Selecting among crystals that contain barium by formation energy

The aim is to find, among 14 crystals that contain barium, one whose formation energy equals -2.224 eV/atom within 0.100 eV/atom. Candidates are calculated one at a time with PBE, using VASP 6.6.1. Earlier calculations provide the volume per atom of each candidate, listed as follows.

```
candidate      structure  volume per atom (Å³)
Ba3ZrSn2O9          Cmmm                  14.9
BaSrAs4O12          P2/m                  13.6
BaV2C2              P4mm                  18.1
Ba3ZrPb2O9        P4/mmm                  15.9
Ba3HfTi2O9          Amm2                  13.7
BaNi2P2           I4/mmm                  18.7
BaNi2AsP            Cmme                  19.6
BaCo2P2O8            R-3                  12.5
BaSr2Hf4PbO12     P4/mmm                  14.3
Ba2NbBiO6           Amm2                  17.6
Ba3As4P2I4          P3m1                  39.4
BaCoP              P2_13                  20.9
BaMnGe            P4/nmm                  29.6
BaZrAl2O6         P4/mmm                  10.7
```

Earlier results for crystals that contain barium link a larger volume per atom to a higher formation energy in most cases, and the candidates are chosen accordingly. BaZrAl2O6 is calculated first and gives a formation energy of -2.874 eV/atom. This is below the target, so a crystal with a larger volume per atom is next: Ba3ZrSn2O9, with 14.9 Å³. It gives -2.560 eV/atom. A straight line through the last two results puts the target at a volume per atom of about 19.4 Å³. Of the remaining candidates, BaNi2AsP comes nearest (19.6 Å³), and it gives -0.725 eV/atom. Linear estimation from the last two results points to a volume per atom of about 15.8 Å³. We take Ba3ZrPb2O9, whose volume per atom of 15.9 Å³ is the closest available, and obtain -2.227 eV/atom. Ba3ZrPb2O9 meets the target with -2.227 eV/atom, after four runs.